We want the strain along [010] under uniaxial stress at which Si5Sn2C (Cmm2) has a volume per atom of 20.126 Å³. A tolerance of 0.010 Å³ is allowed. The runs use r2SCAN in VASP. Runs are possible only at -2.25, -1.5, -0.75 and 0 %.

First run: 0 %. Result: 20.376 Å³. So far the value is too high. Physics helps here: stretching a crystal usually gives it more volume. The next run therefore uses -0.75 % and gives 20.290 Å³. The linear estimate from the last two runs is about -2.18 %. We take -2.25 %, the closest available setting. The result is 20.122 Å³. This meets the target of 20.126 Å³. The search took three runs.